Goal: find the biaxial strain in the (111) plane at which the volume per atom of ScN (rock salt) reaches 11.784 Å³, within 0.030 Å³. Calculated with PET-MAD-S 1.6 in UPET 0.3.1. We can compute at 0, +1, +2 and +3 % and at no other settings.

Started at +1 %. Result: 11.411 Å³. +2 % is next, because stretching a crystal usually gives it more volume and the value so far is too low. It gives 11.594 Å³. By a straight line through the last two points, the target lies at about +3.0 %. The run at +3 %, the closest setting available, gives 11.779 Å³. This is within the tolerance of the target. The search ends.

The runs above, listed in order:

| strain (%) | volume per atom (Å³) |
|---|---|
| 1 | 11.411 |
| 2 | 11.594 |
| 3 | 11.779 |